# Finding the share of P replaced by As that gives ZnGeP2 (I-42d) a chosen lattice parameter c

Calculations with PBE, run in CP2K 2026.2, can tell us at which share of P replaced by As the lattice parameter c of ZnGeP2 (I-42d) comes to 11.252 Å, within a tolerance of 0.030 Å. The calculations can only be carried out at a fixed set of settings, namely 0, 25, 50, 75 and 100 %.

The first run, at 50 %, gives 11.159 Å.

Since the result lies below the target and one run says nothing about the trend, a second run follows at 100 %. The result is 11.406 Å.

The last two points, joined by a straight line, suggest about 69 %. So the next run is at 75 %, the nearest setting, with a result of 11.270 Å.

The value now falls within the accepted range around the target, so the search is complete after three runs.